Among 10 point defects in crystals that contain lithium, we searched for one with a defect formation energy of 1.768 eV, within 0.400 eV, calculating one candidate at a time with the unnamed code at the r2SCAN level.

Earlier calculations provide the outward shift of the neighbours for every candidate, as summarized below.

\begin{tabular}{lrrr}
\hline
candidate & crystal structure & defect & mean outward shift of neighbours (Å) \\
\hline
LiAsSe2 & C2/m & Se vacancy (6-fold site), cell of 31 atoms & -0.059 \\
Li2NiO2 & Immm & Li vacancy, cell of 44 atoms & 0.112 \\
Li2TaNbO6 & R3 & Nb vacancy, cell of 39 atoms & 0.252 \\
Li4CuAgBi2 & R3m & Li-on-Ag antisite, cell of 32 atoms & 0.013 \\
LiF & rock salt & Li vacancy, cell of 31 atoms & 0.087 \\
LiGe2N3 & Cmc2\_1 & Ge vacancy, cell of 35 atoms & 0.133 \\
Li2S & antifluorite & Li vacancy, cell of 47 atoms & 0.120 \\
LiRuBi2O6 & P2\_1/c & O vacancy (4-fold site), cell of 39 atoms & 0.083 \\
LiIn2CuTe4 & I-4 & Li-on-Cu antisite, +2\% biaxial strain in the (001) plane, cell of 32 atoms & 0.119 \\
Li7Pb2 & Cmmm & Li-on-Pb antisite (next to 13 Li and 1 Pb), cell of 36 atoms & 0.067 \\
\hline
\end{tabular}

In earlier results for point defects in crystals that contain lithium, crystals with a larger outward shift of the neighbours mostly had a higher defect formation energy as well, which guides the selection here.

The search starts with the Nb vacancy in Li2TaNbO6, which yields a defect formation energy of 18.426 eV.

The value lies above the target, and the next candidate, the Li-on-Ag antisite in Li4CuAgBi2, has a smaller outward shift of the neighbours of 0.013 Å. It yields -0.884 eV.

On a linear estimate from the two most recent results, the target corresponds to an outward shift of the neighbours near 0.046 Å. The closest remaining candidate is the Li-on-Pb antisite in Li7Pb2, at 0.067 Å. Its result is 1.868 eV.

As this value agrees with 1.768 eV within the tolerance, this is the crystal sought, and the search ends here.